On the biaxial strain in the (10-10) plane required for a given band gap of In2Ag4BrCl5 (P3m1)

Calculations with PBE, performed in VASP, are used to determine the biaxial strain in the (10-10) plane at which In2Ag4BrCl5 (P3m1) attains a band gap of 1.481 eV, to within 0.007 eV. The set of settings at which calculations were possible is limited to -1, 0, +1 and +2 %.

Calculated at −1 %, the value is 1.505 eV.

A value that is too high at an extreme setting leaves only one direction open. Accordingly, 0 % was examined next, and it gave 1.485 eV.

Since this agrees with the target of 1.481 eV to within the tolerance, the search concludes after two runs.